**Locating a required effective hole mass among crystals of three elements**

Among 11 crystals of three elements, we seek an effective hole mass of 0.30 mₑ, within 0.02 mₑ. Each trial is one PBEsol calculation in VASP 6.6.1.

From earlier calculations, the candidates have the following values of minimum direct gap.

| candidate | minimum direct gap (eV) |
|---|---|
| SrCa2As2 (P-3m1) | 1.725 |
| MgSeO4 (Cmcm) | 3.081 |
| Mg3HgSe4 (P-43m) | 1.327 |
| NaTaS3 (R3c) | 0.812 |
| MgZn2S3 (Pmn2_1) | 2.345 |
| BiVO4 (P4/nbm) | 1.375 |
| Al3As2P (Cc) | 1.558 |
| Al7Sb4P3 (R3m) | 0.353 |
| Ba3Y2S6 (I4/mmm) | 1.542 |
| BaNaP (P-62m) | 0.802 |
| Ga5BN6 (R3) | 2.363 |

Earlier results for crystals of three elements show that a larger minimum direct gap mostly goes with a larger effective hole mass. This guides the choice. We start with MgSeO4: 2.04 mₑ. Since the value is too high, Al7Sb4P3 follows, its minimum direct gap being smaller at 0.353 eV. It yields 0.26 mₑ. To bring the value up, we choose a larger minimum direct gap. BaNaP has 0.802 eV and gives 0.31 mₑ. This is the crystal sought, found after three runs.